**Band gap among crystals that contain sulfur**

The question here is which of 12 crystals that contain sulfur reaches a band gap of 0.367 eV, give or take 0.030 eV. We calculated the band gap one candidate at a time, using PBE+D3(BJ) in VASP. From earlier calculations we already know the volume per atom for every candidate. These values are shown here:

```
candidate     structure  volume per atom (Å³)
Cd2SeS              R3m                26.906
VMoSe3S            P3m1                18.826
Zr2Sn2SeS7         P3m1                22.684
Sn4SeS7              Cm                22.930
ZrHf2S6            C2/m                21.602
Ga2In2TeS3           Cm                26.733
Hf2TiS6           P-3m1                20.409
TaBiSe2S2          P3m1                22.359
Nb2W2Te2SeS5         Pm                20.235
Zr2HfTaS8          P2/m                20.735
HfVSe3S              Pm                20.808
ZrHfSeS5             Pm                20.605
```

For crystals that contain sulfur, a larger volume per atom usually goes along with a larger band gap, based on earlier results. This helped us choose the next candidate.

1. First we calculated TaBiSe2S2: 0.000 eV.
2. The result is too low. Ga2In2TeS3, with a volume per atom of 26.733 Å³, is a candidate with a larger volume per atom, and it gives 0.705 eV.
3. This is higher than we want, so we went to Sn4SeS7, whose volume per atom of 22.930 Å³ is smaller. We get 1.061 eV.
4. Against our rule of thumb, Sn4SeS7 ends up further from the target. This shows that the volume per atom is not the only thing that counts, so we continued the search. To lower the result, Zr2Sn2SeS7, with a smaller volume per atom of 22.684 Å³, is calculated next: 0.385 eV.

So the answer is Zr2Sn2SeS7, with a value of 0.385 eV. Getting there took four runs.